For ZnTe (zinc blende), we search for the biaxial strain in the (111) plane that brings the minimum direct gap to 1.251 eV, accepting any result within 0.006 eV. All runs use PBEsol in VASP. Runs are available at -0.5, 0, +0.5 and +1 % and at no other settings.

At 0 %, the starting point, the calculation yields 1.235 eV. The result is lower than wanted. Which way to move is not yet known from one run, so the next calculation is at +0.5 %. It gives 1.168 eV. Since the last step took us away from the target, the next setting is −0.5 %, on the other side. It gives 1.249 eV. The result is close enough to the target of 1.251 eV, and no further runs are needed.